Using PET-OMat-S in UPET, we look for the share of Ni replaced by Pt at which NiSi (Pnma) has a lattice parameter b of 3.57 Å, give or take 0.02 Å. The workflow supports runs at 0, 25, 50, 75 and 100 % and at no other settings.

We start at 0 %, which gives 3.24 Å. A first run at the outermost setting gave a value that was too low. The only way to go from there is toward the other end, so we tried 50 % next and got 3.50 Å. A linear estimate based on the last two runs gives about 63 %. The closest available choice is 75 %, which yields 3.57 Å. That is inside the tolerance for a target of 3.57 Å, so we stop after three runs.